Using r2SCAN in VASP, we calculate the minimum direct gap of 15 films that contain nitrogen one by one until a value of 1.18 eV, within 0.10 eV, is found. We begin from the mean nearest-neighbour distance of the candidates, taken from earlier calculations and given in the table that follows.

\begin{tabular}{lrrr}
\hline
candidate & crystal structure & film & mean nearest-neighbour distance (Å) \\
\hline
CsCSN(100) & Pnma & 15.9 Å & 1.791 \\
ScInN2(010) & Pmc2\_1 & 12.2 Å & 2.085 \\
YSc5N6(010) & Cmmm & 6.8 Å & 2.251 \\
Sc3AlN4(010) & C2/m & 4.6 Å & 2.016 \\
Hf2N2O(001) & C2/c & 7.2 Å & 2.045 \\
NaNO2(100) & Imm2 & 7.1 Å & 1.535 \\
NaTaN2(11-20) & R-3m & 7.8 Å & 2.117 \\
YScN2(010) & C2/m & 14.9 Å & 2.229 \\
Ga2AsN(11-20) & R3m & 3.6 Å & 1.992 \\
SiN2(001) & Pa-3 & 4.4 Å & 1.592 \\
ScN(110) & zinc blende & 6.8 Å & 2.041 \\
InN(110) & zinc blende & 5.3 Å & 2.092 \\
Au4IN(100) & I-4m2 & 7.2 Å & 2.174 \\
Ga3AlN4(010) & Cm & 6.3 Å & 1.856 \\
MgSiN2(11-20) & R-3m & 7.1 Å & 1.888 \\
\hline
\end{tabular}

Among films that contain nitrogen, a larger mean nearest-neighbour distance mostly goes with a smaller minimum direct gap, as earlier results show. This tells us which candidates to try first.

The first candidate is YScN2(010). Its minimum direct gap is 0.68 eV. Too low. Following the rule of thumb, we move to a smaller mean nearest-neighbour distance and calculate NaTaN2(11-20) (2.117 Å), which gives 1.14 eV. The value for NaTaN2(11-20), 1.14 eV, meets the target of 1.18 eV. In total, two runs were needed.